This section determines the biaxial strain in the (001) plane for which the minimum direct gap of In8Te2Se3S3 (Pm) is 0.190 eV within 0.010 eV. All runs use PBE+D3(BJ) in GPAW 26.7.0. Runs are available at 0, +0.5, +1 and +1.5 % and at no intermediate or further settings.

Starting at 0 %, the calculated value is 0.451 eV. With the first run at the edge of the range giving too high a value, the search could only move in one direction. +0.5 % was therefore used next and gave 0.361 eV. A linear estimate from the last two results gives about +1.45 %. The closest setting that can be used is +1.5 %, and it gives 0.185 eV. The result is within the tolerance, which ends the search. In total, three runs were needed.